Calculations with PBEsol in VASP were used to find the pressure at which the minimum optical phonon frequency of CdS (wurtzite) came to 27.1 cm⁻¹, to within 1.0 cm⁻¹. Runs were available for 0, 1.5, 3, 4.5 and 6 GPa, and only for these.

A first run was made at 0 GPa. It gave 44.1 cm⁻¹. With the first run at the end of the range and its value too high, only one direction was left to search. The run at 3 GPa followed and returned 33.0 cm⁻¹. Taking a straight line through the previous two runs, the target lay at about 4.6 GPa. 4.5 GPa was the nearest setting available and gave 27.0 cm⁻¹. Since this met the target within the tolerance, the search was complete after three runs.